We search 16 crystals of space group P3m1 that contain selenium for one whose bulk modulus equals 49.37 GPa within 0.50 GPa. Each candidate in turn gets a calculation with PBEsol in VASP. The table below lists the volume per atom of every candidate, taken from earlier calculations.

| candidate | volume per atom (Å³) |
|---|---|
| ZnHgSe2 | 25.578 |
| Mg3HgSeS3 | 24.140 |
| ZnHg3Se2S2 | 25.568 |
| Cd4SeS3 | 25.642 |
| ZnCdHgSe3 | 26.478 |
| Cd4TeSeS2 | 27.849 |
| Hg3SeS2 | 26.654 |
| Mg2ZnCdSe4 | 25.711 |
| GaIn2Te2Se | 26.168 |
| Zn4SeS3 | 20.009 |
| Cd2TeSe | 31.174 |
| Mg3TeSeS | 27.076 |
| Ge2SnTe2Se | 26.269 |
| MgBeSe2 | 21.328 |
| Zn2HgTe2Se | 28.174 |
| Cd3Hg3SeS5 | 25.735 |

To choose among the candidates, the search uses what earlier results show for crystals of space group P3m1 that contain selenium, namely that a larger volume per atom mostly comes with a lower bulk modulus. A first calculation for ZnHgSe2 yields 55.67 GPa. Too high, so we pick a crystal with a larger volume per atom, namely Cd4TeSeS2 at 27.849 Å³. It yields 52.07 GPa. This is too high, so the next candidate has a larger volume per atom: Zn2HgTe2Se, with 28.174 Å³. It gives 49.46 GPa. With 49.46 GPa, Zn2HgTe2Se meets the target of 49.37 GPa, and the search ends after three runs.